We wanted to find the biaxial strain in the (0001) plane at which the band gap of BN (P6_3/mmc) came to 3.438 eV, within 0.010 eV, and answered this with LDA calculations in FLEUR. The calculations started from structures that had been relaxed with rev-vdW-DF2. Only -1, 0, +1 and +2 % were open to calculation, so the answer had to be chosen from among these values.

The search started with a run at +1 %, which gave 3.280 eV.

As the first value was too low and its trend unknown, a second run was made at -1 %, which gave 3.433 eV. This was within the tolerance of the target, and the search ended after two runs.